We searched for the thickness of a film with (10-10) faces that brought the mean nearest-neighbour distance of InN (wurtzite) to 2.1239 Å, within 0.0020 Å, using MACE-MPA-0+D3(BJ) calculations in MACE. Only the settings 6.1, 9.2, 12.3 and 15.3 Å were accessible to the calculations.

Starting at 15.3 Å, the calculation returned 2.1438 Å.

The first result, obtained at the end of the available range, was too high. Only one direction was left to search, and 12.3 Å was tried next. It gave 2.1368 Å.

Since the last step had not gone far enough, the next run was at 6.1 Å. The result was 2.1074 Å.

Because the runs at 6.1 Å and 12.3 Å lay on either side of the target, the calculation was repeated at 9.2 Å, between them, giving 2.1251 Å.

With this result inside the tolerance, the search was complete after four runs.